Among 14 crystals that contain boron, we look for one with an effective electron mass of 1.11 mₑ, within 0.02 mₑ. The effective electron mass is calculated with PBEsol using SIESTA 5.4.2, for one candidate after another.

We begin with what is already known. Earlier calculations provide the band gap for every candidate, and these values are collected here.

```
candidate         band gap (eV)
B5As4P (R3m)                1.1
BPO4 (I-4)                  7.5
Al2BAsP2 (P3m1)             0.9
GaB2P3 (I-4m2)              0.4
InBN2 (P3m1)                0.9
NaLiB2O4 (Pc)               4.9
Ga3InB4O12 (R32)            2.4
LiGeBO4 (I-4)               4.4
Al5BN6 (R3)                 4.4
LiPbBO4 (I-4)               1.3
ZrCdB2O6 (R-3)              4.0
Sc2InBN4 (Cm)               0.9
AlGaIn5BP8 (Pm)             0.5
LiSnBO4 (I-4)               2.7
```

In earlier results for crystals that contain boron, the band gap and the effective electron mass have mostly risen together, so that a larger band gap usually means a larger effective electron mass. We follow this pattern when choosing the next candidate. First we calculate Sc2InBN4 and obtain 0.19 mₑ. That is too low, so the next candidate should have a larger band gap: BPO4, at 7.5 eV. It gives 1.12 mₑ. This matches the target within the tolerance, so this crystal is the one we were looking for.